Biaxial strain in the (010) plane as a handle on the mean nearest-neighbour distance of TaNb4N5 (Amm2)

The question here is which biaxial strain in the (010) plane brings the mean nearest-neighbour distance of TaNb4N5 (Amm2) to 2.2211 Å, with a tolerance of 0.0010 Å. The runs were done with PBEsol in VASP. We can run the calculations at 0, +0.8, +1.6 and +2.4 %, and at no other settings.

At 0 %, the first result is 2.2118 Å.

Our value is too low. It is known that stretching a crystal usually moves its atoms apart. Following that, we try +0.8 % and obtain 2.2205 Å. That is close enough to the target of 2.2211 Å, and the search stops.